For 13 crystals of three elements, a minimum direct gap of 0.810 eV is sought, within 0.060 eV. One candidate at a time is calculated, using rVV10 in the unnamed code. The mean atomic mass is already known for each candidate. It is listed below.

| candidate | mean atomic mass (u) |
|---|---|
| SrSnO2 (Cmc2_1) | 60 |
| H2C7O6 (P-1) | 12 |
| Y2Ge2O5 (P-3m1) | 45 |
| WMoS4 (P-6m2) | 68 |
| MgMn2O8 (P-3m1) | 24 |
| W3Te5O (Cm) | 134 |
| Sn3Se2S4 (P-3m1) | 71 |
| ZnSi2H6 (P2_1/c) | 14 |
| H8SeC13 (P2/c) | 11 |
| SiGeS4 (I4_1/a) | 38 |
| Ge2SeS (Amm2) | 64 |
| GaBP2 (P-6m2) | 36 |
| W4Te5S3 (Cm) | 122 |

Among crystals of three elements, a higher mean atomic mass has mostly been found together with a smaller minimum direct gap. The choice of candidates is guided by this.

First, MgMn2O8 is calculated. The result is 1.589 eV.

Too high a value is found. Next comes WMoS4, whose mean atomic mass is higher, at 68 u. The result is 1.398 eV.

The result is too high. A higher mean atomic mass is therefore sought. W4Te5S3 is chosen (122 u), and it gives 1.002 eV.

The value is too high. The next candidate, W3Te5O, has a higher mean atomic mass (134 u). For it, 0.826 eV is obtained.

This crystal meets the requirement. The search is finished after four runs.